### Search for a lattice parameter a target among crystals of space group Fm-3m that contain oxygen

Among 8 crystals of space group Fm-3m that contain oxygen, a crystal is sought whose lattice parameter a is 8.07 Å ± 0.03 Å. Candidates are calculated one by one with RPBE in GPAW 26.7.0. The following table gives the known mean atomic mass of all candidates.

| candidate | mean atomic mass (u) |
|---|---|
| Ba2TiSnO6 | 53.72 |
| K2TaNbO6 | 44.80 |
| LaScAl2O6 | 33.38 |
| Ba2SnPbO6 | 69.66 |
| LaAl2BiO6 | 49.78 |
| Ba2ZrSnO6 | 58.06 |
| Sr2TiSnO6 | 43.78 |
| BaSrTi2O6 | 41.67 |

For crystals of space group Fm-3m that contain oxygen, earlier results indicate that the lattice parameter a is mostly larger where the mean atomic mass is higher. The search uses this as a guide.

Calculation begins with Ba2TiSnO6, which gives 8.28 Å. Since the value lies above the target, K2TaNbO6 is chosen for its lower mean atomic mass of 44.80 u. It yields 8.11 Å. From a straight line through the two latest results, the mean atomic mass sought is about 42.70 u, so BaSrTi2O6, whose mean atomic mass of 41.67 u is nearest among those remaining, is calculated next. It gives 8.05 Å. With this result the crystal matches the target of 8.07 Å within the tolerance, and the search stops.